The density of AlP (zinc blende) should come to 2.389 g/cm³ (tolerance 0.005 g/cm³). The biaxial strain in the (001) plane is varied, and each setting is calculated with PBEsol in VASP. The available settings are -1.5, 0, +1.5 and +3 %, and no others can be run.

Run 1, at 0 %, yields 2.351 g/cm³.

Current value too low. As stretching a crystal usually lowers its density, -1.5 % is the setting to try now. It gives 2.386 g/cm³.

Target reached, and the search ends after two runs.